Which of 9 crystals of two elements reaches a minimum direct gap of 3.44 eV, within 0.20 eV? To answer this, I computed the minimum direct gap of one candidate at a time with DD-PBE0 in VASP. For the geometries, I used structures relaxed beforehand with a different method, r2SCAN. For all candidates the mean atomic mass is available beforehand. I list it in the following table.

```
candidate    structure  mean atomic mass (u)
SiO2              P2_1                    20
MgO           P4_2/mnm                    20
CdS        zinc blende                    72
NaN3              C2/m                    16
ZnS        zinc blende                    49
SiC        zinc blende                    20
LiN3              C2/m                    12
BP            wurtzite                    21
TiO2          I4_1/amd                    27
```

I chose candidates using a trend seen in earlier results for crystals of two elements: those with a higher mean atomic mass mostly have a smaller minimum direct gap. The search opened with SiC, which yielded 5.72 eV. This is too high, so I turned to a crystal with a higher mean atomic mass: TiO2, whose mean atomic mass is 27 u. It gave 3.93 eV. That is too high. Moving to a higher mean atomic mass, I calculated ZnS, whose mean atomic mass is 49 u, and found 3.39 eV. This crystal is therefore the one I was looking for.